Calculations with PBE in GPAW 26.7.0 were used to determine the biaxial strain in the (001) plane at which SrCaRu2O6 (I-42m) attains a volume per atom of 12.16 Å³, within 0.02 Å³. Only the settings -0.5, 0, +0.5 and +1 % are accessible in the present set of runs.

A first calculation at −0.5 % results in 11.96 Å³. At this stage the result was too low. It is known that stretching a crystal usually gives it more volume, so 0 % was chosen next, giving 12.04 Å³.

Continuing beyond the previous setting to +1 % gives 12.19 Å³. The runs at 0 % and +1 % bracket the target. An intermediate run at +0.5 % gives 12.11 Å³. No setting reached the target of 12.16 Å³. The neighbouring settings +0.5 % and +1 % bracket it, but neither result lies within the tolerance. The closest is +1 %, with 12.19 Å³, and linear interpolation between the two results places the target at about +0.81 %.